In this example we ask which of 15 crystals with the rock-salt structure has a band gap of 9.32 eV, within 0.30 eV. The band gap is calculated for one candidate at a time, using PBE0 in PySCF 2.15.1. These calculations start from crystal structures that had been relaxed with PBEsol.

To guide the search we use the mean atomic mass, which is known for each candidate and shown in the following table.

| candidate | mean atomic mass (u) |
|---|---|
| NaF | 21 |
| TlI | 166 |
| LiCl | 21 |
| KI | 83 |
| NaCl | 29 |
| BaSe | 108 |
| GaN | 42 |
| CsBr | 106 |
| LiI | 67 |
| TlBr | 142 |
| KF | 29 |
| CuCl | 49 |
| KCl | 37 |
| PbS | 120 |
| CsF | 76 |

For crystals with the rock-salt structure, earlier results suggest a simple rule: where the mean atomic mass is higher, the band gap is mostly smaller. We let this rule guide the search.

Our starting candidate is GaN, whose band gap is found to be 2.22 eV. We are below the target, so we look for a lower mean atomic mass. The choice falls on NaF, with 21 u, which gives 9.18 eV. With this result we have found the crystal we were looking for, and no further candidates need to be examined.